# Finding the biaxial strain in the (0001) plane that gives HfFe2MoSb2 (R3m) the wanted density

Goal: the biaxial strain in the (0001) plane that brings the density of HfFe2MoSb2 (R3m) to 9.96 g/cm³, within 0.01 g/cm³. Each run is a calculation with PET-OMAD-S in UPET. The calculations can be set up at 0, +0.5, +1 and +1.5 %, and at no other settings.

Starting at 0 %, the calculation gives 10.12 g/cm³. So far the result is too high. It is known that stretching a crystal usually lowers its density. That points to +0.5 % as the next setting, and it gives 10.07 g/cm³.

From the last two runs, a linear estimate gives +1.60 %. The closest setting available is +1.5 %, and it gives 9.96 g/cm³. The target of 9.96 g/cm³ is now met within the tolerance, so the search ends after three runs.